Picking a crystal by shear modulus from among crystals of space group P4/mmm

Which of these 10 crystals of space group P4/mmm has a shear modulus of 21.20 GPa? We accept anything within 2.00 GPa and check candidates one by one with PBE calculations in VASP 6.6.1.

Earlier calculations give us the mean nearest-neighbour distance of every candidate, as listed here:

```
candidate,mean nearest-neighbour distance (Å)
BaPbO2,2.703
CsCaIBr2,3.173
Zn2AlNi3,2.500
Fe2NiRu,2.506
NaLaBiI,3.291
KLaSn2O6,2.211
CsSnBr2Cl,3.120
TiAl2Ag,2.813
Cd3SnTe4,3.055
Mg2CdAsCl3,2.665
```

Among crystals of space group P4/mmm, earlier results show that a larger mean nearest-neighbour distance mostly comes with a lower shear modulus. This guides which candidate we try next.

Starting with Fe2NiRu, the shear modulus is 41.78 GPa. The result exceeds the target, so a larger mean nearest-neighbour distance is needed. TiAl2Ag has 2.813 Å and gives 59.03 GPa. That went the wrong way: TiAl2Ag took us away from the target. The mean nearest-neighbour distance is only a rough guide. Being too high, the result led to the choice of NaLaBiI, a crystal with a larger mean nearest-neighbour distance of 3.291 Å, which yielded 17.17 GPa. Linearly, the last two results point to a mean nearest-neighbour distance near 3.245 Å. The closest candidate still open is CsCaIBr2 at 3.173 Å, which gives 9.50 GPa. With CsCaIBr2 we actually got further from the target, which the rule of thumb didn't predict. Clearly the mean nearest-neighbour distance doesn't decide everything. As the result falls short of the target, Cd3SnTe4, with a smaller mean nearest-neighbour distance of 3.055 Å, is calculated next and gives 21.18 GPa. That settles it: this is the crystal we were looking for, found after five runs.